**SnBiSbTe4 (single layer): setting the mean nearest-neighbour distance by varying the biaxial strain in its plane**

The aim is to find the biaxial strain in its plane that brings the mean nearest-neighbour distance of SnBiSbTe4 (single layer) to 3.0727 Å, with a tolerance of 0.0008 Å. Runs were done with MACE-MPA-0 in MACE 0.3.16. Apart from -1, 0, +1 and +2 %, no settings are accessible to the runs.

At 0 %, a value of 3.0673 Å is obtained.

The value so far is too low. Since stretching a crystal usually moves its atoms apart, the next run uses +1 %, which gives 3.0730 Å. That lies within the tolerance, and no further runs were needed.